Finding the strain along [100] under uniaxial stress that gives Zn8Cd2TeSeS8 (Pm) its target volume per atom

We want the strain along [100] under uniaxial stress at which the volume per atom of Zn8Cd2TeSeS8 (Pm) comes to 22.12 Å³, give or take 0.01 Å³. Calculations with Stillinger-Weber in LAMMPS should tell us. Keep in mind that the calculations can only be done at -1.5, -0.75, 0, +0.75 and +1.5 %.

First up is 0 %, giving 21.98 Å³.

So far the result is too low. We know that stretching a crystal usually gives it more volume, so that points to +1.5 % as the next setting. It gives 22.11 Å³. That is inside the tolerance, so the search stops here after two runs.